# Determination of the pressure that yields a target density in Bi5Sb3 (R3m)

This study seeks the pressure that brings the density of Bi5Sb3 (R3m) to 8.948 g/cm³, within 0.040 g/cm³, by means of r2SCAN+rVV10 calculations with the unnamed code. The set of settings at which runs were possible comprises 0, 1.5, 3 and 4.5 GPa and no others.

An initial calculation at 0 GPa yields 8.638 g/cm³. The value obtained so far is too low. Since pressure raises the density, the next run used 1.5 GPa, which gave 8.972 g/cm³.

This falls within the tolerance, and the search is accordingly concluded. From the interpolated results, exactly 8.948 g/cm³ corresponds to a setting of about 1.39 GPa.